Our aim was to locate the biaxial strain in the (0001) plane at which TiSiC2 (P3m1) has a minimum optical phonon frequency of 202.09 cm⁻¹, allowing a deviation of 1.00 cm⁻¹, and we did this through a series of PBE calculations in SIESTA. Our runs are restricted to -2, -1, 0, +1 and +2 %, which means any answer must come from among these points.

Our starting point was 0 %, where the calculation gave 198.03 cm⁻¹. Since the value was below the target and one run alone gave no indication of direction, we tried -2 % next and obtained 184.30 cm⁻¹. A linear estimate from the latest two points places the target at roughly +0.6 %, and the run at the nearest setting, +1 %, returned 201.89 cm⁻¹. The result matches the target of 202.09 cm⁻¹ within the tolerance, and with three runs made the search was finished.